The goal is a band gap of 4.63 eV for Si3N4 (P31c), with a tolerance of 0.02 eV, and the setting we vary is the biaxial strain in the (0001) plane. Each run is a PBE+D3(BJ) calculation in CP2K. We took the structures as relaxed with PBE and then ran the calculations on them. Runs exist for -1, -0.5, 0, +0.5 and +1 %. Those are the only settings we can pick from.

The first run, at 0 %, gives 4.72 eV.

The result is too high. To find out which direction helps, we make a second run at +0.5 %, which comes out at 4.62 eV. This is close enough to the target of 4.63 eV, and we can stop.